# Picking out a crystal of wanted bulk modulus from crystals of space group Cmmm that contain molybdenum

Using LAMMPS 22 Jul 2025 with EAM, we calculate the bulk modulus of 9 crystals of space group Cmmm that contain molybdenum one at a time, until one reaches 182 GPa within 4 GPa.

Below, each candidate is listed with its volume per atom from earlier calculations.

```
candidate,volume per atom (Å³)
WMo,15.84
TaW4Mo3,16.03
TiMo3,16.04
TaMo,16.64
ZrTaMo,18.33
Ta5Mo,17.55
TiTaMo4,16.17
TiMo7,15.83
Ti2TaMo3,16.56
```

Among crystals of space group Cmmm that contain molybdenum, a larger volume per atom has mostly gone with a lower bulk modulus in earlier results, and the search uses this as a guide.

For TaW4Mo3, the first candidate, the result is 279 GPa. With the result too high, we turn to ZrTaMo, which has a larger volume per atom (18.33 Å³). Result: 182 GPa. This crystal is the one sought, so the search ends after two runs.